Here I try to find, out of 14 crystals that contain barium, one whose volume per atom is 24.884 Å³ within 1.000 Å³. Each candidate is calculated separately with PBEsol in SIESTA 5.4.2.

I already have the mean atomic mass for every candidate, as listed here.

```
candidate   structure  mean atomic mass (u)
BaAl2SnO6      P4/mmm                  40.6
Ba2YBiO6        Fm-3m                  66.9
BaCaTi2O6      P4/mmm                  36.9
Cs4Ba5Na3        Amm2                 107.3
Ba2Si3Ge         Imm2                  71.9
Ba2TiTe4       I4/mmm                 119.0
Ba3Te2Se        P-6m2                 124.4
BaScSiH         P-6m2                  52.8
BaZn2Si2         Imm2                  64.9
Ba2ScTaO6       Fm-3m                  59.7
Ba2Si3Ge         C222                  71.9
BaFeO3       P6_3/mmc                  48.2
BaSrScBiO6         R3                  57.5
Ba2WO5           Pnma                  67.3
```

My choice was guided by earlier results for crystals that contain barium. In these, a higher mean atomic mass mostly comes with a larger volume per atom.

I start with BaCaTi2O6, whose volume per atom comes out at 11.983 Å³. That is too low, so I take a crystal with a higher mean atomic mass next: BaZn2Si2, with 64.9 u. It gives 19.907 Å³. To bring the value up, I pick Ba2Si3Ge (Imm2), with a higher mean atomic mass (71.9 u), and get 25.558 Å³. It matches the target of 24.884 Å³, so the search ends with this crystal.